### Screening crystals that contain tellurium for a given density

The search covers 9 crystals that contain tellurium, with the goal of a density of 6.2 g/cm³ to within 0.1 g/cm³. Candidates are calculated one by one with r2SCAN+rVV10 as implemented in VASP.

For all candidates, the mean atomic mass is available in advance, as shown below.

```
candidate	structure	mean atomic mass (u)
Sn4Te2Se3S2O	Pm	87.3
Hf4TeSe6S	P3m1	112.3
In2GeTe4	R3m	116.1
LiAlTe2	P3m1	72.3
GaTe	P6_3/mmc	98.7
ZnCdTe2	P-3m1	108.2
GaInTe2	R3m	109.9
Ag2Te	P2_1/c	114.4
B2Te5	I4/m	94.2
```

For crystals that contain tellurium, earlier results show a general trend: where the mean atomic mass is higher, the density is mostly higher. This trend guides the choice. The search begins with GaTe, and the calculation gives 5.4 g/cm³. This is too low, so the next candidate should have a higher mean atomic mass: GaInTe2, with 109.9 u. It gives 5.5 g/cm³. The result lies below the target, so the search turns to Ag2Te, whose mean atomic mass of 114.4 u is higher. Its calculated value is 8.4 g/cm³. A linear estimate from the last two results suggests a mean atomic mass of roughly 111.0 u. The closest remaining candidate is Hf4TeSe6S (112.3 u), which yields 7.2 g/cm³. The interval from 109.9 u to 112.3 u is where, according to the results and the guiding rule, the mean atomic mass of the wanted crystal should lie. None of the candidates not yet computed falls inside it, and the search therefore ended without a result. Its closest approach was GaInTe2, at 5.5 g/cm³.